### Screening of crystals of space group P-6m2 for a target density

The question addressed is which of 11 crystals of space group P-6m2 has a density of 8.62 g/cm³, within 0.20 g/cm³. The density is calculated one candidate at a time with PBEsol in VASP 6.6.1.

Each candidate is listed below with its mean atomic mass, which was known beforehand.

| candidate | mean atomic mass (u) |
|---|---|
| BaSrSn2S6 | 65.5 |
| ScZn2Se3F | 61.7 |
| Cu2AgSb | 89.2 |
| Na6BiAs | 52.7 |
| Na6BiP | 47.2 |
| Na6BiN | 45.1 |
| Sc2TlAs2P | 79.2 |
| BaSrZr2O6 | 50.3 |
| Y4Bi2S3 | 96.6 |
| CaCu4Pt | 81.6 |
| Al5GaN6 | 24.1 |

The selection is guided by a trend seen in earlier results for crystals of space group P-6m2: where the mean atomic mass is higher, the density is mostly higher as well.

A first calculation was made for ScZn2Se3F, giving 5.97 g/cm³. Since the result was too low, Cu2AgSb was chosen next for its higher mean atomic mass of 89.2 u. A value of 8.52 g/cm³ was obtained. The target of 8.62 g/cm³ is met by this crystal, so the search is ended here.